Dependence of the uniaxial stress of MgCd3Se4 (Amm2) on the strain along [100] under uniaxial stress

This section determines the strain along [100] under uniaxial stress that brings the uniaxial stress of MgCd3Se4 (Amm2) to 1.291 GPa, to within 0.100 GPa, using revPBE as implemented in VASP. Calculations are available only at the settings -3, -1.5, +1.5 and +3 %.

The search begins at +1.5 %, where the result is 0.622 GPa. At this stage the value was too low. It is known that more stretching needs more tensile stress. The search therefore turned to +3 %, and the result was 1.227 GPa. This meets the target of 1.291 GPa within the tolerance, and the search concludes after two runs.